For LaTi2AgO6 (P4/mmm), the biaxial strain in the (001) plane giving a mean nearest-neighbour distance of 2.102 Å (within 0.001 Å) is determined by MACE-MPA-0+D3(BJ) calculations in MACE. Only the settings 0, +1.2, +2.4 and +3.6 % are accessible to the calculations.

Starting at 0 %, the result is 2.094 Å. As the value is too low and stretching a crystal usually moves its atoms apart, the next run uses +1.2 %. The result is 2.101 Å. With the target of 2.102 Å met within tolerance, no further run is needed. The search took two runs.